**Screening of crystals that contain germanium for a given density**

We looked for a density of 4.691 g/cm³, within 0.100 g/cm³, among 13 crystals that contain germanium. One candidate at a time was calculated with rev-vdW-DF2 in VASP 6.6.1. For all candidates, the mean atomic mass is known in advance, as listed below.

| candidate | structure | mean atomic mass (u) |
|---|---|---|
| MgGe2SnO5 | P3m1 | 40.9 |
| Cu2GeSnO6 | Pmm2 | 41.4 |
| CdAg2GeTe4 | I-42m | 113.9 |
| Ba2Ge2Se3S3 | C2/m | 75.3 |
| MnGe | P2_13 | 63.8 |
| GeSnS2 | P2_1/m | 63.9 |
| CdGe2Br6 | P-3m1 | 81.9 |
| GeSn3Se8 | P2/m | 88.4 |
| GePb7O8 | Cm | 103.2 |
| GeH4 | P2_12_12_1 | 15.3 |
| GeSn | zinc blende | 95.7 |
| Ge4SeS3 | R3m | 58.2 |
| AuGe2SbTe5 | P3m1 | 122.4 |

The search is guided by a trend seen in earlier results for crystals that contain germanium. In these, a higher mean atomic mass is mostly accompanied by a higher density. For the first candidate, GeSn3Se8, the density came out as 5.771 g/cm³. With the result above the target, we turned to GeSnS2, whose mean atomic mass of 63.9 u is lower. It yielded 4.636 g/cm³. It is therefore the crystal that was looked for. The search required two runs.